We search 10 crystals of three elements for an effective electron mass of 0.49 mₑ, within 0.02 mₑ. The calculations use GLLB-SC in GPAW. One candidate is done at a time. The atomic positions and cells were relaxed with r2SCAN+D3(BJ) before this step.

The table lists the minimum direct gap of each candidate. The values come from earlier calculations.

| candidate | structure | minimum direct gap (eV) |
|---|---|---|
| WMoSe4 | P-6m2 | 1.621 |
| Bi3SbTe6 | Pm | 0.798 |
| CdH2O2 | P-3m1 | 4.199 |
| GaIn3Se4 | P3m1 | 0.974 |
| BiSBr | Pnma | 3.517 |
| Hf2Se3S | Pm | 1.461 |
| CaH2O2 | P-3m1 | 8.324 |
| BiSb3Se6 | Cm | 0.451 |
| H2SeO3 | P1 | 7.289 |
| HfSeS | P2/m | 1.555 |

For crystals of three elements, a larger minimum direct gap mostly goes with a larger effective electron mass. We use this to pick the next candidate. Start with BiSb3Se6. Result: 0.15 mₑ. The result is below the target. So the next pick is BiSBr, with a larger minimum direct gap of 3.517 eV. It gives 0.49 mₑ. That is close enough to 0.49 mₑ. This crystal is the answer.